Which of the 11 crystals of space group R3m reaches a maximum zone-centre phonon frequency without LO shift of 675.11 cm⁻¹, within 20.00 cm⁻¹? To answer this, MACE-MPA-0 calculations in MACE are run for one candidate at a time. The table below lists the mean nearest-neighbour distance for each candidate, taken from earlier calculations.

```
candidate     mean nearest-neighbour distance (Å)
GaIn4As2P3                                  2.570
Mg3Cd2Te2Se3                                2.686
TaNb2VC4                                    2.195
MgPbTeSe                                    2.956
CsLiTa2O6                                   2.031
Al4In3As3P4                                 2.470
Ga5SbAs2P2                                  2.441
ZrHf4C4O                                    2.272
CdZnS2                                      2.410
Ge2TeSe                                     2.767
Zn6CdO7                                     2.012
```

Among crystals of space group R3m, a larger mean nearest-neighbour distance has mostly gone with a lower maximum zone-centre phonon frequency without LO shift in earlier results. The choice of candidates follows this trend.

First in line is Al4In3As3P4, whose maximum zone-centre phonon frequency without LO shift is 415.55 cm⁻¹. This is too low, so a crystal with a smaller mean nearest-neighbour distance is next: CsLiTa2O6, with 2.031 Å. It gives 845.24 cm⁻¹. The last two results, joined by a straight line, point to a mean nearest-neighbour distance near 2.205 Å. Next is TaNb2VC4, whose mean nearest-neighbour distance of 2.195 Å is closest, and it gives 681.22 cm⁻¹. Here the search stops, since this crystal meets the target within the tolerance.